At which biaxial strain in the (111) plane does the mean nearest-neighbour distance of MgCu2 (cubic Laves) come to 2.5928 Å, within 0.0020 Å? Calculations with PET-OMAD-S in UPET 0.3.1 answer this. The data set covers -2.25, -1.5, -0.75 and 0 % and no intermediate settings.

The first run, at -2.25 %, gives 2.5469 Å. The value so far is too low. Since stretching a crystal usually moves its atoms apart, the next run uses -0.75 %, which gives 2.5774 Å.

The last two runs, joined by a straight line, point to about +0.01 %. The nearest setting available is 0 %, and it gives 2.5927 Å. Since this lies within the tolerance of the target, no further runs are needed.

The table below lists every run described above, in the order in which they were made.

| strain (%) | mean nearest-neighbour distance (Å) |
|---|---|
| -2.25 | 2.5469 |
| -0.75 | 2.5774 |
| 0 | 2.5927 |